The question is which of 16 crystals of space group Cmm2 has a bulk modulus of 222 GPa, within 7 GPa. It is answered by calculating the bulk modulus of the candidates one by one, with PET-MAD-S 1.6 in UPET.

For each candidate, the volume per atom has been calculated before. The values are as follows.

| candidate | volume per atom (Å³) |
|---|---|
| GaIn3Sb2P2 | 28.57 |
| Zn3Cd3C2S2 | 17.54 |
| Nb2WMo | 16.97 |
| NbWMo2 | 16.34 |
| Cs4Au4I7Br5 | 38.81 |
| HfSiGe2O8 | 9.72 |
| Si21Ge2Sn | 22.08 |
| ZnCd3Te2Se2 | 30.24 |
| ZnCd3Te2S2 | 28.35 |
| WSiGe2O8 | 9.54 |
| HfSi3Ge2C2 | 16.04 |
| Li2Zn5Pt5 | 16.67 |
| MgZn2CdSe2S2 | 23.30 |
| Mg5Cd3S8 | 23.65 |
| HfGe2SnO8 | 10.78 |
| Sc3In5N8 | 15.23 |

From earlier results it is known that, for crystals of space group Cmm2, the bulk modulus is mostly lower when the volume per atom is larger. This rule, which is limited to crystals of space group Cmm2, is followed here.

A value of 74 GPa is obtained for Zn3Cd3C2S2, the first candidate. A smaller volume per atom should bring the value up, so WSiGe2O8 is chosen, with 9.54 Å³. Its result is 231 GPa. The next candidate is chosen with a straight line through the last two results, which meets the target at a volume per atom of about 10.00 Å³. This is closest to HfSiGe2O8 (9.72 Å³), which gives 246 GPa. The rule of thumb does not hold for HfSiGe2O8: its result has moved away from the target. Other factors besides volume per atom must play a part, and the search is continued. A larger volume per atom should bring the value down, so HfGe2SnO8 is chosen, with 10.78 Å³. Its result is 223 GPa. This crystal is therefore the one that was looked for, and the search is complete.